# Tuning the density of Mg5ZnTe6 (P-31m): a search over strain along [0001] under uniaxial stress

At which strain along [0001] under uniaxial stress does the density of Mg5ZnTe6 (P-31m) come to 5.14 g/cm³, within 0.01 g/cm³? Calculations with PET-MAD-S 1.6, run in UPET, are used to find out. The settings open to calculation are limited to -2, -1, 0, +1 and +2 %.

At +1 %, the first calculation gives 5.04 g/cm³. At this stage the result is too low. It is known that stretching a crystal usually lowers its density, so the search moved to -1 %, which gave 5.10 g/cm³. A linear estimate from the last two runs puts the target at roughly -2.3 %. The closest setting available is -2 %, and it gives 5.14 g/cm³. As this is within the tolerance around the target, the search ends.